This experiment searches 14 crystals that contain nitrogen for a band gap of 2.35 eV, allowing 0.10 eV either way. Each candidate is calculated separately with PBEsol, using GPAW 26.7.0. Lattice and atomic positions were taken from an earlier relaxation carried out with r2SCAN. The table gives the known mean atomic mass of all candidates.

```
candidate         structure  mean atomic mass (u)
HfWN2                   P-6                 97.59
B2PN                 Pmn2_1                 16.65
LiMgN          half-Heusler                 15.08
Ru2Mo2CN3              P3m1                 56.01
Al3InN4                  Pm                 31.47
CaCN2                  R-3m                 20.03
Ta2Mo2CN               P2/m                 96.64
Sc5InN6                  Cm                 35.30
AlGa4InN6                P3                 42.06
Ta3NbN4O4                Cm                 62.98
CdCN2                  R-3m                 38.11
In6Sb2P3N              P3m1                 86.61
Sc3Ga2In2AsN8            Pm                 43.18
WMo2N3                 C2/m                 69.63
```

For crystals that contain nitrogen, earlier results suggest that the mean atomic mass and the band gap mostly move in opposite directions. Candidates with a higher mean atomic mass are therefore expected to have a smaller band gap. Starting with Sc5InN6, the calculated band gap is 1.07 eV. The result lies below the target, which points to a lower mean atomic mass. The next candidate is B2PN, with 16.65 u, and it gives 0.42 eV. B2PN takes the value further from the target, not closer, which shows that the mean atomic mass is only part of the picture. The search carries on. Because the last result falls short of the target, LiMgN is taken next for its lower mean atomic mass of 15.08 u. Its result is 2.42 eV. The result for LiMgN, 2.42 eV, meets the target, and the search ends there after three runs.